Which of 12 crystals of 5 elements has a band gap of 1.7 eV, within 0.1 eV? To find out, the band gap was calculated for one candidate after another with PBE in CP2K. Earlier calculations give the volume per atom for every candidate, as shown in the following table.

<table>
<tr><th>candidate</th><th>volume per atom (Å³)</th></tr>
<tr><td>Ge2BiSbTe2Se3 (Cm)</td><td>30.51</td></tr>
<tr><td>HfTiWMoSi4 (Pm)</td><td>15.52</td></tr>
<tr><td>Zn2Cd3Te2Se2S (Cm)</td><td>28.84</td></tr>
<tr><td>Hf4TiSi2SnO16 (P-4m2)</td><td>11.86</td></tr>
<tr><td>Zn4Si2GeSnN8 (P1)</td><td>11.70</td></tr>
<tr><td>Ba6Sr6Pb4S3O (Fmm2)</td><td>39.23</td></tr>
<tr><td>ZrAlAg2BO6 (R3m)</td><td>13.47</td></tr>
<tr><td>YSc4Al2InN8 (Pm)</td><td>11.45</td></tr>
<tr><td>YCd4SbS2O2 (P4/mmm)</td><td>22.13</td></tr>
<tr><td>La2Ga2SbAsP2 (Pmm2)</td><td>31.29</td></tr>
<tr><td>HfSiGeSnO8 (P-1)</td><td>10.80</td></tr>
<tr><td>KLaHfTiO6 (F-43m)</td><td>12.98</td></tr>
</table>

The choice of candidates was guided by earlier results for crystals of 5 elements, in which a larger volume per atom is mostly accompanied by a smaller band gap. For the first candidate, HfTiWMoSi4, the band gap is 0.0 eV. The result falls short of the target, so HfSiGeSnO8 was chosen for its smaller volume per atom (10.80 Å³). It gives 1.7 eV. This lies close enough to the target of 1.7 eV, so the search ended with this crystal after two runs.